# Adjusting share of Co replaced by Ni to reach a target mean nearest-neighbour distance in FeCoSn2 (P6/mmm)

This section finds the share of Co replaced by Ni at which the mean nearest-neighbour distance of FeCoSn2 (P6/mmm) comes to 2.631 Å, within 0.001 Å, using calculations with PBE in Quantum ESPRESSO. Calculations are available only at 0, 33.3, 66.7 and 100 %.

At 66.7 %, the first calculation gives 2.634 Å. As the value exceeds the target and the direction is not yet known, the next run is at 33.3 %. It gives 2.631 Å. That is close enough to the target of 2.631 Å, and the search stops here.